For MoSe2 (P6_3/mmc), the goal is an electron affinity of 3.718 eV, with a tolerance of 0.020 eV. The setting to vary is the number of layers, and each run is a PBE+D3(BJ) calculation in VASP. The available runs cover 1, 2, 3 and 4 layers and nothing in between.

Starting from 4 layers, the calculation gives 4.081 eV.

The search began at one boundary of the settings, where the value proved too high. Moving to the only side left, it tries 2 layers and finds 3.949 eV.

The direction was right, but the step was too short. A run at 1 layer, further along, yields 3.723 eV.

With the target reached within the tolerance, no further runs are needed. In total the search took three runs.